The question was which of 12 crystals that contain calcium had an elastic constant C12 of 75 GPa, within 4 GPa. I calculated the elastic constant C12 for one candidate at a time with SevenNet-l3i5 in SevenNet. The volume per atom of each candidate was already known from earlier calculations:

| candidate | structure | volume per atom (Å³) |
|---|---|---|
| CaFe2PbO6 | P4/mmm | 11.7 |
| Ca2TiNbO6 | P4/mmm | 12.6 |
| CaTaO3 | cubic perovskite | 13.0 |
| CaAl2C2 | P-3m1 | 13.2 |
| CaZrPd2Sn2 | R3m | 23.7 |
| Ca2ZnCdS4 | P4/mmm | 21.4 |
| CaCuH3 | cubic perovskite | 9.3 |
| Ca2ZnCdSe4 | P4/mmm | 24.4 |
| CaZrAu2Sn2 | R3m | 24.6 |
| Na3CaLuSe4 | P-43m | 30.7 |
| Ca2ZnCdO4 | P4/mmm | 13.1 |
| BaCaRu2O6 | P4/mmm | 12.7 |

Earlier results for crystals that contain calcium showed that those with a larger volume per atom mostly had a lower elastic constant C12, so I used that to guide the choice. I started with CaZrPd2Sn2, which gave 70 GPa. The result fell short, so the next pick was Ca2ZnCdS4, which has a smaller volume per atom (21.4 Å³). That gave 38 GPa. The step to Ca2ZnCdS4 led away from the target, against expectation, so the volume per atom did not tell the whole story. The search continued. Since the value was too low, I went for CaAl2C2, with a smaller volume per atom of 13.2 Å³. It came out at 60 GPa. Since the value was too low, I went for CaFe2PbO6, with a smaller volume per atom of 11.7 Å³. It came out at 73 GPa. That was within the tolerance of the target, so this crystal was the one I was looking for.